I sought the thickness of a film with (010) faces at which the electron affinity of MgZnO2 (Pmc2_1) reaches 2.91 eV within 0.01 eV, using r2SCAN calculations in VASP. Calculations can be carried out only at the following settings: 5.6, 11.2, 16.8 and 22.4 Å.

My first run used 22.4 Å and gave a value of 3.04 eV.

Starting from an extreme setting gave a value that was too high. With every remaining setting on one side, 11.2 Å was tried next, and the result was 2.98 eV.

I continued in the same direction to 5.6 Å, as the last step had not gone far enough. This yielded 2.91 eV.

This is close enough to 2.91 eV to fall within the tolerance, so no further runs were needed.